This section records a search among 10 crystals that contain indium for one with a formation energy of -0.248 eV/atom, within 0.050 eV/atom. Each candidate was calculated in turn with PBEsol in VASP 6.6.1.

The table below lists the volume per atom of each candidate, taken from earlier calculations.

| candidate | structure | volume per atom (Å³) |
|---|---|---|
| La2InRuO6 | I4/m | 12.9 |
| InPd3 | Cu3Au type | 15.6 |
| YInN2 | Pm | 13.4 |
| GaIn5N6 | P-4m2 | 14.8 |
| Ga2InAsP2 | Cm | 22.6 |
| In3AsPN | Cm | 22.6 |
| InAg7Au2Sn2 | Amm2 | 18.6 |
| YSc2In2N5 | Cm | 12.4 |
| InAu2Sb3 | Imm2 | 27.3 |
| AlGa4In2P7 | Imm2 | 21.6 |

Among crystals that contain indium, earlier results show that those with a larger volume per atom mostly have a higher formation energy. I used this to guide the choice.

I started with YInN2, which gives -0.881 eV/atom. Since the result is too low, the next candidate has a larger volume per atom. I chose InAg7Au2Sn2 (18.6 Å³), which gives 0.035 eV/atom. A straight line through the last two results puts the target at a volume per atom of about 17.0 Å³. Of the remaining candidates, InPd3 comes nearest, at 15.6 Å³. It gives -0.440 eV/atom. Outcome of the search: no crystal found. Judging from the results and the rule I followed, the volume per atom of the wanted crystal should lie between 15.6 Å³ and 18.6 Å³, yet no remaining candidate has a value there. Closest result: InPd3, -0.440 eV/atom.